Question: at which share of Fe replaced by Al does the formation energy of Fe2O3 (R-3c) come to -2.345 eV/atom, within 0.100 eV/atom? I answer it with PBE calculations in VASP 6.6.1. Only 0, 25, 50, 75 and 100 % can be computed, so I stay with those.

I start at 75 %. It gives -2.528 eV/atom.
Too low. One run does not show which way to go, so I try 100 %. It gives -3.021 eV/atom.
Further from the target than before. I switch sides and run 50 %, which gives -2.035 eV/atom.
There is no setting to report. The target sits between the results for the adjacent settings 50 % and 75 %, and neither is close enough. Of the two, 75 % is closer (-2.528 eV/atom). On a straight line between them, -2.345 eV/atom corresponds to about 66 %.